Calculations with PBEsol in VASP 6.6.1 show at which strain along [110] under uniaxial stress the uniaxial stress of LiZnAs (half-Heusler) comes to -1.0 GPa, within 0.2 GPa. We can compute results at -2, -1, +1 and +2 %, and at no other setting.

At +2 %, the first run yields 2.1 GPa. The value so far is too high. It is known that more stretching needs more tensile stress. The next run therefore used -1 % and gave -1.1 GPa.

This is within the tolerance, and the search ends. An interpolation between the runs gives about -0.91 % for exactly -1.0 GPa.